## On locating a prescribed elastic constant C33 among crystals that contain molybdenum

An elastic constant C33 of 450 GPa, within 20 GPa, is to be found among 15 crystals that contain molybdenum. Calculations with PET-MAD-S 1.6 in UPET 0.3.1 are carried out for one candidate at a time. From earlier calculations, the volume per atom is known for each of the candidates. The table below gives these values.

| candidate | volume per atom (Å³) |
|---|---|
| TaMo2N3 (R32) | 10.34 |
| Al5Mo (P6_322) | 15.05 |
| Mg2MoP2F (P-6m2) | 17.14 |
| W2MoN3 (P3m1) | 11.84 |
| Ti3Mo3C2N4 (P3m1) | 10.13 |
| MoSiAs (P4/nmm) | 15.11 |
| Mo2P2O (R-3m) | 18.11 |
| NbW4MoC6 (P-6m2) | 10.69 |
| WMo2S9 (P-3m1) | 25.35 |
| HfMoSiN (R3m) | 13.72 |
| TaMo2 (P-3m1) | 16.42 |
| MoSi3C4 (P3m1) | 10.94 |
| W3MoS12 (P4/mmm) | 25.34 |
| NbRu2Mo (P4/mmm) | 15.20 |
| TiMoC (I-4m2) | 12.86 |

Earlier results for crystals that contain molybdenum show that those with a larger volume per atom mostly have a lower elastic constant C33. This is used to guide the choice of candidates.

For the first candidate, NbW4MoC6, the calculation gives 704 GPa. This result is too high, so a crystal with a larger volume per atom is taken next: Mo2P2O, with a volume per atom of 18.11 Å³. It gives 354 GPa. From a straight line through the two most recent results, a volume per atom of about 16.07 Å³ is expected to meet the target. The next candidate is TaMo2, whose volume per atom of 16.42 Å³ comes closest, and the result is 274 GPa. The calculation for TaMo2 leads away from the target, contrary to the rule of thumb. Other factors besides the volume per atom must be involved, and the search is resumed. A crystal with a smaller volume per atom is needed because the last value is too low. The choice falls on MoSi3C4 (volume per atom 10.94 Å³), which gives 450 GPa. With this, the crystal that was sought has been found.